## Setting the lattice parameter b of Al2Ga2P3N (Cm) by means of share of P replaced by As

At which share of P replaced by As does the lattice parameter b of Al2Ga2P3N (Cm) come to 7.5915 Å, within 0.0100 Å? The search answers this with PBE calculations in VASP 6.6.1. Calculations are available only at 0, 33.3, 66.7, 83.3 and 100 %.

The search starts at 33.3 %. The result is 7.5234 Å. The target is higher than this. To learn which way to go, a second run is made at 66.7 %. It yields 7.5904 Å. The result matches the target of 7.5915 Å within the tolerance. No further run is needed.